Calculations with PBEsol, performed in Quantum ESPRESSO, are used to locate the strain along [111] under uniaxial stress at which SiC (zinc blende) has a volume per atom of 10.33 Å³, within 0.02 Å³. Within this study, a crystal can be computed at 0, +1.5, +3 and +4.5 % only.

A first calculation at +1.5 % yields 10.46 Å³.

It is well established that stretching a crystal usually gives it more volume. As the current result was too high, the setting 0 % was the sensible next choice, and it returned 10.33 Å³. With this result inside the tolerance, the search is complete after two runs.